This search aims to find the share of Se replaced by S at which CdSe (wurtzite) attains a lattice parameter a of 4.237 Å, to within 0.008 Å, using Stillinger-Weber calculations in LAMMPS. Because the runs could be performed only at 0, 25, 50, 75 and 100 %, the search for the wanted value is restricted to these settings.

We begin at 100 %, which yields 4.127 Å.

With the first run at a limit of the range and its value too low, the search could move in one direction only. It turned next to 50 %, and the result was 4.199 Å.

From the last two runs, a linear estimate puts the target at roughly 24 %. At 25 %, the closest setting available, the result is 4.238 Å.

The value is therefore acceptable, and the search concludes after three runs in total.